### Selection from crystals of space group P-6m2 that contain palladium by density of states near the Fermi level

Among 11 crystals of space group P-6m2 that contain palladium, one with a density of states near the Fermi level of 0.19 states/eV per atom within 0.02 states/eV per atom is searched for. Each candidate is calculated in turn with PBEsol using VASP. From previous calculations, the volume per atom is available for each candidate. These values are given below.

| candidate | volume per atom (Å³) |
|---|---|
| TiNiPd2Ge2 | 14.16 |
| Co2Pd2SiGe | 12.67 |
| GaPd4Ge | 14.48 |
| Sc2PdSO3 | 14.31 |
| Pd2Ru2SiGe | 13.71 |
| NiPd2PtGe2 | 14.11 |
| InCuPd2 | 17.44 |
| Pd4GePb | 16.11 |
| PdIrRe6 | 14.38 |
| CoNi2Pd | 11.64 |
| Co2Pd | 11.99 |

For crystals of space group P-6m2 that contain palladium, earlier calculations indicate that the density of states near the Fermi level is mostly lower where the volume per atom is larger. Candidates are selected with this in mind.

First, NiPd2PtGe2 is calculated. Its density of states near the Fermi level is 0.52 states/eV per atom. The result is too high. Pd4GePb, whose volume per atom is larger at 16.11 Å³, follows and gives 0.52 states/eV per atom. Since the value is too high, InCuPd2 is calculated next for its larger volume per atom of 17.44 Å³. The result is 0.18 states/eV per atom. This crystal is therefore the one that was sought, and the search ends.